For Te (P3_221), what strain along [0001] under uniaxial stress gives a mean nearest-neighbour distance of 2.9651 Å within 0.0006 Å? Calculations with PBE+D3(BJ), done in CP2K, will tell us. Only a fixed set of settings is available for the runs, namely 0, +1.2, +2.4 and +3.6 %.

Our first calculation is at 0 %. The result is 2.9589 Å.

The result so far is too low. Since stretching a crystal usually moves its atoms apart, the next setting should lie on the side that corrects this, so we ran +2.4 %, which gave 2.9655 Å. This result meets the target within the tolerance, so we stopped the search at this point.